Screening crystals of three elements by maximum zone-centre phonon frequency without LO shift

Which of 14 crystals of three elements has a maximum zone-centre phonon frequency without LO shift of 404.57 cm⁻¹, within 30.00 cm⁻¹? The maximum zone-centre phonon frequency without LO shift is calculated one candidate at a time with rVV10 in the unnamed plane-wave code.

Earlier calculations give the mean nearest-neighbour distance for each candidate. These values are listed below.

```
candidate,structure,mean nearest-neighbour distance (Å)
PtMo3Te8,Pmm2,2.768
WMoTe4,Pmmn,2.766
TaNbS4,P-6m2,2.502
Ge7SnTe8,Cm,2.887
MgSc2Se4,R-3m,2.568
Re4Te5S3,P3m1,2.591
NbBr3O,C2/m,2.373
ZnGeSe2,P4mm,2.605
MoAsBr,P-6m2,2.660
B2TeC,R3m,1.804
SnBr2F2,Cmmm,2.273
GeSnS2,P4mm,2.649
H2C3S2,P2_1/c,1.317
Al2CoAg,P4/mmm,2.577
```

For crystals of three elements, a larger mean nearest-neighbour distance mostly goes with a lower maximum zone-centre phonon frequency without LO shift. The choice of candidate follows this.

1. We start with Re4Te5S3, which gives 349.34 cm⁻¹.
2. This is too low. A crystal with a smaller mean nearest-neighbour distance is next: MgSc2Se4, with 2.568 Å. It gives 341.85 cm⁻¹.
3. The result for MgSc2Se4 moved away from the target, against the rule of thumb. The mean nearest-neighbour distance is not all that counts. The search continues. To bring the value up, a crystal with a smaller mean nearest-neighbour distance is chosen. This is NbBr3O (2.373 Å), which gives 750.32 cm⁻¹.
4. A linear estimate from the last two results gives a mean nearest-neighbour distance of about 2.538 Å. The closest remaining candidate is TaNbS4 (2.502 Å), which gives 379.86 cm⁻¹.

That is within the tolerance, so this crystal is the one sought. The search took four runs.